Setting the band gap of TiSi5N8 (I-4) through the pressure

The aim is to find the pressure at which TiSi5N8 (I-4) has a band gap of 4.57 eV, to within 0.01 eV. Calculations use GLLB-SC in GPAW 26.7.0. The geometries used here come from a prior LDA relaxation. Calculations can be done at 0, 3, 6 and 9 GPa only.

A first calculation at 0 GPa yields 4.49 eV.

The first run used a setting at one end of the range. Its result was too low. Only settings on one side remain, so the next run uses 3 GPa. It gives 4.53 eV.

A straight line through the last two runs reaches the target at about 6.0 GPa. The nearest available setting is 6 GPa. It gives 4.57 eV.

This is within the tolerance, so the search ends.

Table of all runs, in the order carried out:

```
pressure (GPa)  band gap (eV)
0                        4.49
3                        4.53
6                        4.57
```